This section looks for the strain along [1-100] under uniaxial stress at which the volume per atom of Na6S5O (P3) comes to 21.38 Å³ (to within 0.02 Å³). The calculations use PBEsol in VASP. The choice of settings is limited to -1, 0, +1 and +2 %, and no further values can be calculated.

We begin at 0 %, which gives 21.42 Å³. So far the result is too high. Given that stretching a crystal usually gives it more volume, the setting on the side indicated is -1 %, and it yields 21.32 Å³. The target of 21.38 Å³ lies between the results for -1 % and 0 %, which are neighbouring settings, yet neither result falls within the tolerance. The closer of the two is 0 %, with 21.42 Å³. A straight line between the two results reaches the target at about -0.4 %.